# Finding the share of C replaced by Si that gives C (diamond) a chosen density

For C (diamond), we look for the share of C replaced by Si that gives a density of 3.17 g/cm³, to within 0.06 g/cm³. Each run is a PBEsol calculation in GPAW. We can carry out runs at 0, 25, 50, 87.5 and 100 % and at no other settings.

The search opens with a run at 0 %, which gives 3.56 g/cm³. Starting at an end of the range gave a value that was too high. That leaves a single direction to search in, and the next choice is 50 %. It yields 3.20 g/cm³. This meets the tolerance, and no further runs are needed.